**The Debye temperature of Pd (fcc) as a function of pressure**

At which pressure does the Debye temperature of Pd (fcc) come to 290.01 K, within 1.00 K? I answered this with PBEsol calculations in Quantum ESPRESSO. The settings are limited to 0, 2, 4, 6 and 8 GPa, so any run has to use one of them.

The search began at 8 GPa, with a result of 312.48 K. Starting from the extreme setting gave a result above the target, so there was only one direction left to go. I moved to 6 GPa, and the result was 307.06 K.

Drawing a straight line through the last two results, I expected the target near -0.3 GPa. The closest setting I could use was 0 GPa, which gave 289.64 K. Since this lies within the tolerance, no further runs were needed. The search took three runs in total.